Goal: find the biaxial strain in the (001) plane at which Hg2TeS (P-4m2) has a density of 7.853 g/cm³ (±0.004 g/cm³). All runs used PBEsol in the unnamed plane-wave code. Runs are only available at -1, -0.5, 0, +0.5 and +1 %.

First run at +0.5 %, result 7.809 g/cm³. Since stretching a crystal usually lowers its density and the value so far is too low, 0 % is the next setting to try. It gives 7.830 g/cm³. A straight line through the last two runs reaches the target at about -0.55 %. The nearest available setting is -0.5 %, which gives 7.851 g/cm³. That meets the target of 7.853 g/cm³ within the tolerance, so no further runs are needed.